### Going through films that contain sodium to match an ionisation energy

Let's search 12 films that contain sodium for one whose ionisation energy comes to 6.254 eV, within 0.100 eV, calculating one candidate at a time with PBE in CP2K. One thing to keep in mind is that the structures were relaxed beforehand with a different method, PBEsol. We can write down the band gap for each candidate, since earlier calculations already give it:

| candidate | crystal structure | film | band gap (eV) |
|---|---|---|---|
| NaLiAl2O4(010) | C2/m | 5.7 Å | 3.579 |
| NaLiH4N2(010) | Fdd2 | 8.4 Å | 2.356 |
| NaGeNO(100) | Pca2_1 | 8.4 Å | 2.241 |
| BaNaP(10-10) | P-62m | 6.8 Å | 0.531 |
| Na4TlBrCl4(11-20) | R-3m | 4.1 Å | 4.182 |
| Na3Sb(0001) | P6_3/mmc | 18.9 Å | 0.579 |
| NaI(110) | rock salt | 9.0 Å | 3.300 |
| Na3PS3O(001) | – | 14 Å, O at the surface | 2.333 |
| Na3PS4(001) | – | 14 Å, S at the surface | 2.441 |
| Na3PSeS3(001) | – | 14 Å, Se at the surface | 2.179 |
| NaInS2(11-20) | R-3m | 7.6 Å | 2.287 |
| Na2TaNbO6(11-20) | R-3 | 8.2 Å | 2.555 |

So for films that contain sodium, earlier results say the band gap and the ionisation energy mostly rise together. A larger band gap tends to mean a higher ionisation energy, and we pick on that basis.

First up is NaI(110), at 5.681 eV. Below the target. Next is NaLiAl2O4(010), whose band gap is larger at 3.579 eV, giving 5.610 eV. That didn't go as expected. With NaLiAl2O4(010) we landed further from the target, so clearly the band gap isn't all that matters. To bring the value up toward the target, we take Na4TlBrCl4(11-20), with a larger band gap of 4.182 eV. Its result is 6.318 eV. Here we have it: this crystal is the one we wanted.